### Candidates among films that contain iron with a prescribed net spin moment per atom

To find a crystal with a net spin moment per atom of 0.734 μB (tolerance 0.040 μB) among 8 films that contain iron, we calculated candidates individually with revPBE in GPAW. Structural relaxation had been carried out beforehand with PBE. Earlier calculations provide the density of states near the Fermi level for every candidate, as given below.

```
candidate        crystal structure                     film  DOS within 0.2 eV of the Fermi level (states/eV per atom)
Na2GaFe2As(100)                  –   8 Å, Ga at the surface                                                      0.692
Na2Fe2SnAs(100)                  –   8 Å, Sn at the surface                                                      0.862
FeCo2Ni2Pd(001)                  –  12 Å, Pd at the surface                                                      1.028
NaFeAs(100)                      –   8 Å, As at the surface                                                      0.484
FeCuSeO(11-20)                P3m1                    3.5 Å                                                      0.888
Fe2Ni(001)                  I4/mmm                   22.2 Å                                                      0.855
FeRh2Sb(100)                I4/mmm                    8.1 Å                                                      0.781
FeCoNi(001)                      –  12 Å, Fe at the surface                                                      0.903
```

Earlier results for films that contain iron show that those with a higher density of states near the Fermi level mostly have a larger net spin moment per atom, and this trend guided the choice of candidates.

For Fe2Ni(001), the first candidate, the calculated net spin moment per atom is 1.955 μB.

Next, NaFeAs(100) was chosen for its lower density of states near the Fermi level of 0.484 states/eV per atom, since the previous value was too high. It yields 0.420 μB.

Next, Na2GaFe2As(100) was chosen for its higher density of states near the Fermi level of 0.692 states/eV per atom, since the previous value was too low. It yields 0.732 μB.

This crystal is therefore the one sought, and the search ended after three runs.